# Selection of a crystal with a chosen volume per atom from crystals that contain lead

The goal is a crystal with a volume per atom of 22.17 Å³, within 0.60 Å³, from among 9 crystals that contain lead. Each candidate is computed separately using AM05 in SIESTA.

The candidates and their known mean atomic masses are listed here.

```
candidate,structure,mean atomic mass (u)
SiGePb2O8,Pm,54
CaSnPb2,P4/mmm,143
LaNbPb2O6,C2/m,74
Sc2Pb,P6_3/mmc,99
TaRuPb2O6,Pmm2,79
NbPbS2,P6_3/mmc,91
Cd2AuPtPb2,F222,172
LaPb3,Cu3Au type,190
AuPb2,I4/mcm,204
```

For crystals that contain lead, earlier results indicate that the volume per atom is mostly larger where the mean atomic mass is higher. This serves as a guide.

The first candidate is AuPb2. Its volume per atom comes out as 25.67 Å³.

The value lies above the target. Next comes Cd2AuPtPb2, which has a lower mean atomic mass, namely 172 u, and gives 22.29 Å³.

The target was 22.17 Å³. This crystal meets it within the tolerance, so the search stops here.